The aim was to find, among 14 crystals of space group P2, a crystal with a band gap of 4.1 eV within 0.2 eV. Calculations used HSE06@PBE in GPAW 26.7.0, one candidate after another. We took the structures from earlier relaxations with PBEsol.

The mean atomic mass of each candidate is known and given in the table.

```
candidate     mean atomic mass (u)
MgZn2CdSe2S2                 61.19
GeCO4                        24.77
ZrHfSiO6                     43.75
Zr2HfSi3O12                  35.40
SiGeSnO6                     35.05
AuBiTe2O8                    65.76
HfSiO4                       45.10
LaYTaNbO8                    52.47
Y2TaNbO8                     48.30
ZrSiO4                       30.55
MgZnW2O8                     48.78
SiGeSnSe6                    77.03
GaInHgS4                     73.34
SiGeSnS6                     45.75
```

Earlier results for crystals of space group P2 show that those with a higher mean atomic mass mostly have a smaller band gap. We used this to guide the choice. For HfSiO4, the first candidate, the band gap is 6.5 eV. The result exceeds the target. AuBiTe2O8, with its higher mean atomic mass of 65.76 u, gives 1.9 eV. A linear estimate places the target near a mean atomic mass of 55.88 u. The closest remaining candidate is LaYTaNbO8, with 52.47 u, which gives 5.5 eV. The linear estimate for the mean atomic mass is 57.64 u. Among those left, MgZn2CdSe2S2 is closest, at 61.19 u. Its value is 2.6 eV. The search ended without a match. From the results so far and the search rule, the wanted crystal should have a mean atomic mass between 52.47 u and 61.19 u. None of the untried candidates lies in this range. The closest result was that of LaYTaNbO8, with 5.5 eV.